# Finding the share of Mg replaced by Zn that gives Mg4Te2SeS (Pm) a chosen mean nearest-neighbour distance

We want the mean nearest-neighbour distance of Mg4Te2SeS (Pm) to come to 2.492 Å, within 0.007 Å, and ask which share of Mg replaced by Zn achieves this. The answer comes from PBEsol calculations in VASP. The choice is restricted to 0, 25, 50, 75 and 100 %, since these are the only settings at which a run can be made.

The first run, at 75 %, gives 2.460 Å. We are below the target, and one run cannot show the way. A second run, at 25 %, gives 2.526 Å. The last two points, joined by a straight line, reach the target at about 51 %. At 50 %, the nearest setting, the result is 2.491 Å. This is within the tolerance, and the search ends here after three runs.